# Determination of the biaxial strain in the (001) plane that gives Ta2Cd2O7 (Fd-3m) a prescribed mean nearest-neighbour distance

For Ta2Cd2O7 (Fd-3m), the biaxial strain in the (001) plane is sought at which the mean nearest-neighbour distance equals 2.035 Å, within 0.002 Å. Calculations with PBEsol, carried out in VASP 6.6.1, provide the answer. Only the settings -3, -1.5, 0, +1.5 and +3 % are accessible to calculation.

At 0 %, the starting point, the result is 2.046 Å. The next run uses -1.5 % and gives 2.035 Å. This setting was chosen because the value so far was too high, and stretching a crystal usually moves its atoms apart. The deviation from the target is within the tolerance, and the search ends here.